Setting the volume per atom of Mo2TeSe3 (P3m1) through the choice of strain along [11-20] under uniaxial stress

Question: at which strain along [11-20] under uniaxial stress does the volume per atom of Mo2TeSe3 (P3m1) reach 21.281 Å³, within 0.009 Å³? We answer it with calculations using MACE-MPA-0+D3(BJ) in MACE 0.3.16. The available settings are -1.5, -1, -0.5 and 0 %. There are no runs at any other setting.

The first calculation, at 0 %, yields 21.343 Å³. Current value: too high. The physics says that stretching a crystal usually gives it more volume, so the next setting is -1 %, and it yields 21.220 Å³.

A straight line through the last two runs reaches the target at about -0.50 %. The nearest available setting is -0.5 %, which gives 21.282 Å³. That is close enough to 21.281 Å³, within the tolerance, so the search ends after three runs.

Written out in one place, the runs above in the order they were made:

| strain (%) | volume per atom (Å³) |
|---|---|
| 0 | 21.343 |
| -1 | 21.220 |
| -0.5 | 21.282 |